# Search among tungsten-doped crystals for a specified maximum gap near the Fermi level

We sought, among 9 tungsten-doped crystals, a crystal with a maximum gap near the Fermi level of 0.613 eV, within 0.020 eV. The maximum gap near the Fermi level was calculated for one candidate at a time with rev-vdW-DF2 in VASP.

For reference, the values of distance to the site's neighbours obtained in earlier calculations are summarised below for all candidates.

```
candidate  crystal structure                                                             defect  mean distance to neighbours (Å)
Mo4Te7Se                P3m1                                          W-doped, cell of 36 atoms                             2.73
Mo4Se5S3                P3m1                                          W-doped, cell of 36 atoms                             2.48
Mo2SeS3                 Imm2                                          W-doped, cell of 24 atoms                             2.49
ReNCl4                    I4                                          W-doped, cell of 24 atoms                             1.77
MoTe2               P6_3/mmc  W-doped, +2% biaxial strain in the (0001) plane, cell of 24 atoms                             2.75
MoTeSe                 P-6m2                                          W-doped, cell of 24 atoms                             2.56
Mo4Se7S                 P3m1                                          W-doped, cell of 36 atoms                             2.54
MoO3                  P2_1/m                                          W-doped, cell of 32 atoms                             1.85
MoSe2               P6_3/mmc                                          W-doped, cell of 24 atoms                             2.54
```

Previous results for tungsten-doped crystals show a general tendency for the maximum gap near the Fermi level to be smaller when the distance to the site's neighbours is larger, and candidates were chosen with this in mind.

1. The first calculation, for W-doped MoSe2, yields a maximum gap near the Fermi level of 0.819 eV.
2. Being above the target, this result points to a larger distance to the site's neighbours. W-doped Mo4Te7Se, with 2.73 Å, was therefore calculated next and gives 0.456 eV.
3. Joining the last two points by a straight line suggests a distance to the site's neighbours of roughly 2.65 Å. We therefore calculated W-doped MoTeSe (2.56 Å), the closest of those left, obtaining 0.607 eV.

This is the crystal sought, identified after three runs.